Among 10 crystals of space group P4_12_12, a crystal with a formation energy of −2.2628 eV/atom, within 0.0600 eV/atom, was sought. The formation energy was calculated for one candidate at a time with PBEsol in Quantum ESPRESSO 7.5. The candidates and their volumes per atom, as obtained in earlier calculations, are as follows.

| candidate | volume per atom (Å³) |
|---|---|
| TiO2 | 24.2 |
| NaFeO2 | 14.0 |
| CO2 | 7.6 |
| LiAlO2 | 10.5 |
| GeO2 | 14.9 |
| PbF2 | 17.8 |
| LiInO2 | 13.4 |
| SiO2 | 14.7 |
| LiGaO2 | 11.2 |
| SnF2 | 17.6 |

For crystals of space group P4_12_12, earlier results indicate that the formation energy tends to be lower when the volume per atom is larger. This was used to select the next candidate.

Starting with NaFeO2, the formation energy comes out as −1.3797 eV/atom. This is above the target, so a crystal with a larger volume per atom was chosen next: PbF2, whose volume per atom is 17.8 Å³. It gives −2.3001 eV/atom. The result matches the target of −2.2628 eV/atom within the tolerance, so this is the crystal sought.